# Finding the thickness of a film with (11-20) faces that gives Al2PN (P3m1) a chosen ionisation energy

We want to find the thickness of a film with (11-20) faces at which Al2PN (P3m1) has an ionisation energy of 5.43 eV, to within 0.03 eV. The calculations are done with LDA in CP2K. Structural relaxation was done beforehand, with PBEsol. No settings other than 3.5, 5.2, 6.9 and 8.6 Å can be used for a run.

The starting point is 8.6 Å, with a result of 5.14 eV. Because the opening run was made at an extreme setting and already gave a value that is too low, the search can only move in one direction. We continue with 5.2 Å, which yields 5.50 eV. The target lies between the results at 5.2 Å and 8.6 Å, so we try 6.9 Å, which lies between them. It gives 5.42 eV. The result is within the tolerance, which completes the search. In total we made three runs.